Target: a band gap of 2.3 eV, give or take 0.1 eV. Candidates: 9 crystals of space group Pmm2. Method: revPBE in GPAW, one crystal per run. Structure relaxation was done separately, with PBE. The mean atomic mass is known for all candidates. Here it is:

| candidate | mean atomic mass (u) |
|---|---|
| Sn4Te2SeS | 105 |
| Ga4As3P | 67 |
| Al4As3P | 45 |
| Ta2O5 | 63 |
| Sr2TiSnO6 | 44 |
| In4As3P | 89 |
| Zn3CdTe3S | 90 |
| TiSnPb2O6 | 68 |
| Sn2SeS | 87 |

Earlier results for crystals of space group Pmm2 show that those with a higher mean atomic mass mostly have a smaller band gap. That guides the choice here.

Ga4As3P first. Its band gap is 0.6 eV.

Since that is too low, we pick a crystal with a lower mean atomic mass, namely Sr2TiSnO6 at 44 u. It gives 2.4 eV.

That settles it. This crystal is the one looked for.